# Searching crystals of three elements for a chosen minimum direct gap

The task is to find, among 12 crystals of three elements, a crystal whose minimum direct gap is 1.32 eV, to within 0.10 eV. Each candidate is calculated in turn with PBEsol+D3(BJ) in SIESTA.

The table below lists the formation energy of each candidate, taken from earlier calculations.

```
candidate         formation energy (eV/atom)
In2SeS (Cm)                           -0.538
Al3InO6 (R3)                          -2.779
MgBeSe2 (P6_3mc)                      -0.826
Cd2TeSe (Pmn2_1)                      -0.340
Au4SO (P-43m)                          0.253
In5As2P3 (R3m)                        -0.143
ZnCdCl4 (C2/m)                        -1.242
Ga5As2P3 (R3m)                        -0.321
Cd2HgS3 (P3m1)                        -0.570
Al3GaO6 (R3)                          -2.976
Al2SeS (Cm)                           -0.790
ZnSnO3 (R32)                          -1.646
```

In earlier results for crystals of three elements, the formation energy and the minimum direct gap have mostly moved in opposite directions, so that a higher formation energy usually means a smaller minimum direct gap. We follow this pattern when choosing the next candidate.

For the first candidate, Al3InO6, the minimum direct gap is 3.65 eV. This is too high, so a crystal with a higher formation energy comes next: ZnCdCl4, with -1.242 eV/atom. It gives 3.94 eV. Contrary to the rule of thumb, ZnCdCl4 takes us further from the target. This shows that the formation energy is not the only thing that matters, and we go on. To bring the result down, I went to Au4SO, which has a higher formation energy (0.253 eV/atom). Its result was 1.30 eV. This matches the target within the tolerance, so this crystal is the one we were looking for.